**Density of ZnS (wurtzite) versus biaxial strain in the (0001) plane: search for a target value**

We search for the biaxial strain in the (0001) plane that brings the density of ZnS (wurtzite) to 4.207 g/cm³, within 0.007 g/cm³, using LDA calculations in VASP 6.6.1. The available settings are limited to 0, +0.75, +1.5 and +2.25 %.

The first run, at 0 %, gives 4.333 g/cm³. The value so far is too high. Since stretching a crystal usually lowers its density, the next setting is +0.75 %, which gives 4.289 g/cm³.

By linear estimate from the last two runs, the target lies at about +2.15 %. The run at +2.25 %, the nearest setting available, gives 4.202 g/cm³. With the target of 4.207 g/cm³ met within tolerance, no further run is needed. The search took three runs.